At what strain along [010] under uniaxial stress does PdPtSi2 (Pmn2_1) reach a volume per atom of 14.56 Å³, to within 0.01 Å³? Calculations with PBEsol in VASP 6.6.1 can settle this. The choice is limited to -3, -1.5, 0, +1.5 and +3 %, so any answer has to be one of those.

The run at 0 % is the starting point, and it yields 14.72 Å³. At this point the result is too high. The physics helps here: stretching a crystal usually gives it more volume. So -3 % is the sensible next step, and it returns 14.56 Å³. That meets the target within the tolerance, and the search ends here.